Among 12 indium-doped crystals, the aim is to find one whose maximum gap near the Fermi level is 3.04 eV, within 0.20 eV. Each candidate is calculated in turn with r2SCAN+D3(BJ) using the unnamed code. The table below lists the distance to the site's neighbours of every candidate, taken from earlier calculations.

```
candidate  crystal structure                      defect  mean distance to neighbours (Å)
LaAlO3                  R-3c  In-doped, cell of 40 atoms                             2.08
As2Te3                  R-3m  In-doped, cell of 35 atoms                             2.83
MgGeP2                 I-42d  In-doped, cell of 40 atoms                             2.56
CaGe2O5                 Pbam  In-doped, cell of 32 atoms                             2.10
SnF4                  I4/mmm  In-doped, cell of 25 atoms                             2.08
GeS2                P4_2/nmc  In-doped, cell of 54 atoms                             2.45
ZnSnAs2                I-42d  In-doped, cell of 32 atoms                             2.63
SiS2                    Ibam  In-doped, cell of 48 atoms                             2.45
GeO2                P4_12_12  In-doped, cell of 24 atoms                             2.09
ZnGeAs2                I-42d  In-doped, cell of 40 atoms                             2.58
GaAs             zinc blende  In-doped, cell of 54 atoms                             2.57
SiGeSn2O8               Imm2  In-doped, cell of 48 atoms                             2.09
```

Earlier results for indium-doped crystals show that those with a larger distance to the site's neighbours mostly have a smaller maximum gap near the Fermi level. This guides the choice of the next candidate. The calculation for In-doped MgGeP2, the first candidate, gives 1.71 eV. The value falls short of the target. Next is In-doped SiS2, which has a smaller distance to the site's neighbours (2.45 Å), and it gives 3.04 eV. With this result the target is met, and the search among the crystals is complete.